Among 12 crystals of space group Amm2, which one comes to a mean nearest-neighbour distance of 3.1110 Å, within 0.0300 Å? To find out, PET-MAD-S 1.6 calculations are run in UPET, one crystal at a time.

We already have the mean atomic mass for all candidates, as listed here.

| candidate | mean atomic mass (u) |
|---|---|
| Zn3HgTe4 | 113.4 |
| TaTlF8 | 53.7 |
| Y4Mg2Ge3Sb | 74.4 |
| Al3GaAs3P | 50.8 |
| GeSn4C3 | 72.9 |
| Ta3VS10 | 65.3 |
| Zr2HfTi2NbN6 | 52.8 |
| SiGe | 50.4 |
| SrZrGaSb | 92.6 |
| SrCdSn2 | 109.4 |
| Be3CdSeS3 | 39.3 |
| TiNbSi4 | 42.2 |

Among crystals of space group Amm2, a higher mean atomic mass has mostly gone with a larger mean nearest-neighbour distance in earlier results. The search uses this to pick candidates. The search begins with Al3GaAs3P, whose mean nearest-neighbour distance is 2.4219 Å. The value falls short, so the next choice is SrCdSn2, with a higher mean atomic mass of 109.4 u. It comes out at 3.1083 Å. That matches the target 3.1110 Å within the tolerance, and the search ends after two runs.